We looked for an ionisation energy of 5.3 eV, within 0.1 eV, among 11 films with (110) faces. One candidate at a time was calculated with HSE06 in VASP. The crystal structures had been relaxed beforehand with a different method, PBE. Previous calculations give the band gap of all candidates. They are summarised in the table that follows.

```
candidate           crystal structure                     film  band gap (eV)
KCl(110)                    rock salt                   15.8 Å            5.5
PbSe(110)                   rock salt                    4.4 Å            2.2
YSc2InN4(110)                       –  10 Å, In at the surface            1.0
Sr3Ca6BiSb2P3(110)                  –   9 Å, Sb at the surface            0.8
AlAs(110)                 zinc blende                   22.3 Å            1.7
K6BrCl5(110)                     P2/m                    7.9 Å            4.5
HgSe(110)                 zinc blende                   20.0 Å            0.5
AlP(110)                  zinc blende                    3.9 Å            3.1
GaSb(110)                 zinc blende                    4.4 Å            1.6
GeSe2(110)                      I-42d                   10.7 Å            2.3
C(110)                        diamond          8.8 Å, H-capped            2.8
```

The search is guided by a trend seen in earlier results for films with (110) faces. In these, a larger band gap is mostly accompanied by a higher ionisation energy.

The first calculation, for KCl(110), gave 6.8 eV. Since the value was above the target, we chose a crystal with a smaller band gap. The choice was AlP(110), at 3.1 eV, which gave 6.6 eV. The last result exceeded the target. We therefore moved to a smaller band gap and calculated YSc2InN4(110) (1.0 eV), obtaining 4.5 eV. The last two results define a straight line that reaches the target at a band gap of about 1.8 eV. The nearest remaining candidate, AlAs(110) with 1.7 eV, gave 5.8 eV. A linear estimate based on the last two results points to a band gap of about 1.4 eV. The next candidate was therefore GaSb(110), at 1.6 eV, which gave 5.3 eV. It is therefore the crystal that was looked for. The search required five runs.